Calculations with PBEsol in VASP are used to determine the biaxial strain in the (001) plane at which SrZrO3 (Cmcm) has a minimum direct gap of 3.402 eV, within 0.007 eV. Because the runs were restricted to -2.25, -1.5, -0.75 and 0 %, intermediate settings are not considered here.

For the first run, at 0 %, the value obtained is 3.551 eV. Because the opening run at the extreme end of the range already produced a value above the target, the search could move in one direction only. At -0.75 % the result was 3.503 eV. A straight line through the last two runs reaches the target at about -2.33 %. The nearest available setting is -2.25 %, which gives 3.407 eV. That value is acceptable, and the search is complete.